At which biaxial strain in the (11-20) plane does the mean nearest-neighbour distance of HfTaV4 (R-3m) reach 2.672 Å, within 0.004 Å? We answer this with PBE calculations in SIESTA 5.4.2. Our setup supports runs at -4.5, -3, -1.5 and 0 % only.

A first run at -3 % returns 2.613 Å. The current result is too low, and stretching a crystal usually moves its atoms apart. The next run therefore uses -1.5 % and yields 2.642 Å. A straight line through the two latest results meets the target near +0.1 %, so the next run uses 0 % and returns 2.671 Å. The target of 2.672 Å is met within the tolerance, so no further run is needed.